Finding the biaxial strain in the (11-20) plane that gives InTlP2 (R3m) a chosen in-plane stress

At which biaxial strain in the (11-20) plane does the in-plane stress of InTlP2 (R3m) reach -1.0 GPa, to within 0.2 GPa? We answer this with MACE-MPA-0+D3(BJ) calculations in MACE. The set of possible settings is limited to -2, -1, +1 and +2 %.

The first run, at -2 %, gives -1.9 GPa. So far the result is too low, and more stretching needs more tensile stress. That points to +1 % as the next setting. It gives 1.0 GPa. A linear estimate from the last two runs puts the target near -1.1 %. We run at -1 %, the closest setting available, and get -1.0 GPa. This result is close enough to -1.0 GPa, so we stop here.